To find the strain along [010] under uniaxial stress at which AlSb (Cmcm) has a mean nearest-neighbour distance of 2.8143 Å within 0.0010 Å, runs at several settings are calculated with PBEsol in VASP. Calculations are available only at -3, -1.5, 0, +1.5 and +3 %.

The first run, at -3 %, gives 2.7959 Å.

So far the value is too low. It is known that stretching a crystal usually moves its atoms apart, and this points to 0 % as the next setting. The calculation there gives 2.8043 Å.

Drawing a straight line through the last two results puts the target near +3.6 %. The run is made at +3 %, the nearest available setting, and gives 2.8209 Å.

The last two runs, joined by a straight line, point to about +1.8 %. The nearest setting on offer is +1.5 %. It gives 2.8142 Å.

That is close enough to the target of 2.8143 Å, and the search stops here.